At which pressure does the volume per atom of GaInO3 (I4/mcm) come to 10.55 Å³, within 0.04 Å³? We answer this with SevenNet-l3i5 runs in SevenNet 0.13.0. The only settings we can calculate are 0, 3, 6, 9 and 12 GPa.

At 0 GPa the calculation returns 11.18 Å³. So far the value is too high, and pressure lowers the volume per atom. This points to 3 GPa as the next setting. It gives 10.94 Å³.

The linear estimate from the last two runs points to 7.9 GPa. We run at 9 GPa, the closest setting we have, and get 10.55 Å³. This is within the tolerance, so the search stops here.